### Finding the biaxial strain in the (110) plane that gives BaSr2Nb3O9 (P4/mmm) the mean nearest-neighbour distance we want

Our task is to find the biaxial strain in the (110) plane at which BaSr2Nb3O9 (P4/mmm) has a mean nearest-neighbour distance of 2.2153 Å, within 0.0004 Å. We shall do this by running PBE calculations in SIESTA. Runs are possible at 0, +0.8, +1.6 and +2.4 %, and at no other settings in between or beyond these.

Our first calculation is at +0.8 %. The result is 2.2133 Å. So far the value is too low. Since stretching a crystal usually moves its atoms apart, the next setting to try is +1.6 %, which gives 2.2140 Å. The last two runs define a straight line, which crosses the target near +3.09 %. The closest setting on offer is +2.4 %. It gives 2.2152 Å. That is close enough to the target of 2.2153 Å, and we can stop.